Calculations with PBE+D3(BJ) in VASP 6.6.1 were run for TiSn2Se4S2 (P3m1) to find the strain along [11-20] under uniaxial stress giving a density of 5.310 g/cm³, within 0.005 g/cm³. The available settings were -2, -1, 0, +1 and +2 %, and no runs were made at other values.

The first run, at 0 %, gave 5.331 g/cm³. So far the value had been too high. It is established that stretching a crystal usually lowers its density, so +2 % was chosen for the next run, and it gave 5.285 g/cm³. Drawing a straight line through the last two results gave about +0.9 % for the target. The run at +1 %, the nearest possible setting, gave 5.307 g/cm³. This was within the tolerance, and the search ended there.